Search over strain along [100] under uniaxial stress for a set volume per atom of Ta3MoSe8 (Imm2)

The question is which strain along [100] under uniaxial stress brings the volume per atom of Ta3MoSe8 (Imm2) to 21.651 Å³, within 0.010 Å³. Calculations with rev-vdW-DF2 in VASP answer it. Runs are possible only at -1, -0.5, 0, +0.5 and +1 %.

Starting at 0 % yields 21.732 Å³. The value so far is too high. It is known that stretching a crystal usually gives it more volume. This points to -0.5 %. The run there gave 21.653 Å³. The target is met at -0.5 %, with 21.653 Å³. In total, two runs were needed.